We wish to determine the strain along [0001] under uniaxial stress that brings the transverse strain of W4MoN5 (P-6m2) to 0.10 %, to within 0.02 %. The calculations are made in MACE 0.3.16 with MACE-MPA-0. The calculations can be carried out only at the following settings: -1, -0.5, +0.5 and +1 %.

Our starting point is -1 %, which gives 0.24 %.

The value so far is too high. We know that a crystal that is stretched in one direction usually shrinks across it, so the next setting to try is -0.5 %. It gives 0.11 %. This completes the search: -0.5 % gives 0.11 %, which meets the target. It took two runs in all.